**Biaxial strain in the (100) plane and the volume per atom of Bi2SeO2 (I4/mmm)**

For Bi2SeO2 (I4/mmm), the question was at which biaxial strain in the (100) plane its volume per atom would equal 18.459 Å³, within 0.030 Å³. It was answered with PBEsol calculations run in VASP 6.6.1. The settings open to the runs were limited to 0, +1, +2 and +3 %.

At 0 %, the first result was 18.232 Å³. The last value was too low. The next setting, +2 %, was taken from the side indicated by the fact that stretching a crystal usually gives it more volume, and the run gave 18.690 Å³.

A straight line through the last two runs reached the target at about +1.0 %. The nearest available setting was +1 %, which gave 18.459 Å³. This met the target within the tolerance. In all, three runs were made.